**Crystals that contain oxygen: search for a crystal with the required shear modulus**

Among 10 crystals that contain oxygen, a crystal with a shear modulus of 72.0 GPa (tolerance 3.0 GPa) was sought. Each candidate was calculated in turn with PBEsol in VASP 6.6.1.

Earlier calculations had given the following values of formation energy for the candidates.

```
candidate,formation energy (eV/atom)
HfSnO4 (Cmmm),-2.700
Ca2ScBiO6 (R-3),-2.530
TaAlPb2O6 (Fm-3m),-2.316
Li2MgGeO4 (C2/m),-2.232
BeSeO4 (I-4),-1.388
Ba2HfTiO6 (P4mm),-3.353
Cs3NbO8 (I-42m),-1.514
KAlC2O6 (R-3),-2.037
Ba2NbFeO6 (P4/mmm),-2.599
LiTaO3 (R-3),-2.743
```

The choice was guided by earlier results for crystals that contain oxygen, among which a higher formation energy mostly went with a lower shear modulus.

A first calculation for TaAlPb2O6 returned 97.7 GPa.

The value was above the target. KAlC2O6 followed, with a higher formation energy of −2.037 eV/atom, and yielded 37.8 GPa.

By linear estimate, the target corresponded to a formation energy of about −2.196 eV/atom. Li2MgGeO4 was the closest remaining match at −2.232 eV/atom and gave 72.5 GPa.

This crystal satisfied the criterion, and the search was closed.